The strain along the line at right angles to a shortest lattice vector under uniaxial stress at which the band gap of W2Se3S (single layer) equals 1.46 eV within 0.01 eV is sought. Calculations are carried out with PBEsol in PySCF. The geometries are those obtained from an earlier relaxation with r2SCAN. The available settings are limited to 0, +1, +2 and +3 %, and no runs are possible at other values.

Starting at +1 %, the first result is 1.55 eV.

The result is too high, and one run does not show which way the setting should be changed. A second run is therefore made at +2 %, giving 1.50 eV.

From a linear estimate based on the last two results, the target is expected near +2.8 %. The closest setting that can be used is +3 %, where 1.43 eV is obtained.

The search ends without a match. Between +2 % and +3 %, which are neighbours among the available settings, the target of 1.46 eV is crossed, yet both results fall outside the tolerance. +3 % comes closest, giving 1.43 eV. Linear interpolation places the target at about +2.6 %.